The task is to find the pressure that gives Cs3Sb2Cl9 (P321) an effective electron mass of 0.355 mₑ. The result may differ from the target by 0.006 mₑ. Each run uses PBEsol in VASP. Runs can be carried out at 0, 2, 4, 6 and 8 GPa and at no other settings.

A first calculation at 4 GPa yields 0.392 mₑ. This is too high. With one run, the right direction is unknown. The second run uses 0 GPa. Its result is 0.865 mₑ. The change moved away from the target. So the search turns to 8 GPa, on the other side. The result is 0.359 mₑ. The result lies within the tolerance. The search took three runs in total.